At which thickness of a film with (110) faces does CdS (zinc blende) have an electron affinity of 4.1 eV? A deviation of up to 0.1 eV is accepted. The search uses PBEsol calculations run in GPAW. Only the settings 6.2, 8.3, 10.4 and 12.5 Å are available for runs.

At 12.5 Å, the first run gives 4.5 eV.

Run 1 used the outermost setting. The value was above the target. Settings past this end do not exist. The search therefore continues inward with 8.3 Å. This run gives 4.3 eV.

Moving on in the same direction, the next run is at 6.2 Å. The result is 4.1 eV.

This lies within the tolerance. The search ends after three runs.